Which of 13 crystals of space group Imm2 reaches an effective hole mass of 0.29 mₑ, within 0.03 mₑ? r2SCAN calculations in VASP test one candidate at a time. All crystal structures had been relaxed with another method, PBEsol, before these runs. Each candidate's band gap, taken from earlier calculations:

| candidate | band gap (eV) |
|---|---|
| In3SbP2 | 0.4 |
| B3Sb2As | 0.8 |
| AlIn2SbAs2 | 0.5 |
| Ga3SbAsP | 0.7 |
| AlGaInP3 | 1.8 |
| Al3SbAsP | 1.4 |
| Zn3SnO4 | 1.9 |
| Hf2SeS3 | 0.6 |
| Si5Sn | 0.5 |
| Al6InSb5As2 | 1.1 |
| Mg3Te2Se | 2.8 |
| ZrTiSnPbO6 | 1.9 |
| In3AsP2 | 0.7 |

Earlier results for crystals of space group Imm2 show that a larger band gap mostly goes with a larger effective hole mass, which guides the choice.

The search starts with AlIn2SbAs2, which gives 0.10 mₑ.

Since the result falls short of the target, the next candidate is chosen with a larger band gap. This is Al6InSb5As2, with a band gap of 1.1 eV, and its calculation yields 0.19 mₑ.

Linear estimate: a band gap of about 1.8 eV. Nearest remaining candidate AlGaInP3 (1.8 eV), result 0.27 mₑ.

This crystal is the one the search was looking for.